# Screening films with (100) faces for a target work function

Among 10 films with (100) faces, a crystal with a work function of 4.100 eV, within 0.040 eV, is sought. The candidates are calculated individually with RPBE in SIESTA.

The mean nearest-neighbour distance of each candidate is known from earlier calculations and is listed below.

```json
[
  {"candidate": "VMnO4(100)", "crystal structure": "Cmmm", "film": "12.6 Å", "mean nearest-neighbour distance (Å)": 1.85},
  {"candidate": "CoNi3Si4(100)", "crystal structure": "–", "film": "8 Å, Si at the surface", "mean nearest-neighbour distance (Å)": 2.31},
  {"candidate": "InNi2Sb(100)", "crystal structure": "Pmn2_1", "film": "7.6 Å", "mean nearest-neighbour distance (Å)": 2.59},
  {"candidate": "NiSi(100)", "crystal structure": "Pnma", "film": "7.7 Å", "mean nearest-neighbour distance (Å)": 2.31},
  {"candidate": "CoNi3Si3Ge(100)", "crystal structure": "–", "film": "8 Å, Ge at the surface", "mean nearest-neighbour distance (Å)": 2.31},
  {"candidate": "Si2C(100)", "crystal structure": "Imm2", "film": "4.8 Å", "mean nearest-neighbour distance (Å)": 1.96},
  {"candidate": "WMoSi4(100)", "crystal structure": "C2/m", "film": "7.8 Å", "mean nearest-neighbour distance (Å)": 2.57},
  {"candidate": "MnAlGe(100)", "crystal structure": "–", "film": "8 Å, Mn at the surface", "mean nearest-neighbour distance (Å)": 2.50},
  {"candidate": "CuAg2Sn(100)", "crystal structure": "Pmmn", "film": "4.7 Å", "mean nearest-neighbour distance (Å)": 2.87},
  {"candidate": "AlCoNi3Si3(100)", "crystal structure": "–", "film": "8 Å, Al at the surface", "mean nearest-neighbour distance (Å)": 2.31}
]
```

Earlier results for films with (100) faces show that those with a larger mean nearest-neighbour distance mostly have a smaller work function. This relation guides the choice of the next candidate.

The first candidate is Si2C(100), with a work function of 5.056 eV.

The result is too high, so a crystal with a larger mean nearest-neighbour distance is taken next: NiSi(100), with a mean nearest-neighbour distance of 2.31 Å. It gives 4.585 eV.

The straight line through the two most recent results reaches the target near a mean nearest-neighbour distance of 2.67 Å. InNi2Sb(100), with 2.59 Å, is the closest candidate left. Its result is 4.092 eV.

With this result inside the tolerance, the crystal is identified and the search stops.